For CuPdSn2 (Pnnm), what thickness of a film with (010) faces gives a mean nearest-neighbour distance of 2.6411 Å within 0.0010 Å? Calculations with PET-OMat-S, done in UPET, will tell us. The calculations can only be run at the following settings: 3.5, 7, 10.6 and 14.1 Å.

At 10.6 Å, the starting point, the calculation yields 2.6539 Å.

The value is too high so far. Since one result says nothing about the direction, we try a second setting, 14.1 Å, and obtain 2.6573 Å.

We stepped the wrong way. Going the other way, to 7 Å, gives 2.6410 Å.

This result meets the target within the tolerance, so we stopped the search at this point.